The task is to find the biaxial strain in the (10-10) plane at which Li2WGeO6 (R-3) has a density of 5.961 g/cm³, within 0.020 g/cm³. The calculations are carried out with PET-OMat-S in UPET. Calculations are possible at 0, +1.2, +2.4 and +3.6 %, but not at any setting in between.

The first calculation is made at +3.6 % and gives 5.843 g/cm³.

The value so far is too low. Since stretching a crystal usually lowers its density, the next setting should be +2.4 %, which gives 5.947 g/cm³. That is within the tolerance, so the search finishes after two runs.